## Solution: choosing the strain along [100] under uniaxial stress that gives TiTa5C6 (Cmmm) its wanted volume per atom

Question: which strain along [100] under uniaxial stress gives TiTa5C6 (Cmmm) a volume per atom of 10.842 Å³, within 0.010 Å³? It is answered by runs with PBEsol in Quantum ESPRESSO. At settings other than -1.5, -0.75, 0, +0.75 and +1.5 %, no runs are possible.

To begin, 0 % is tried, giving 10.787 Å³. Known from physics: stretching a crystal usually gives it more volume. With the current value too low, the search moves to +0.75 % and obtains 10.841 Å³. This is within the tolerance, so the search ends here.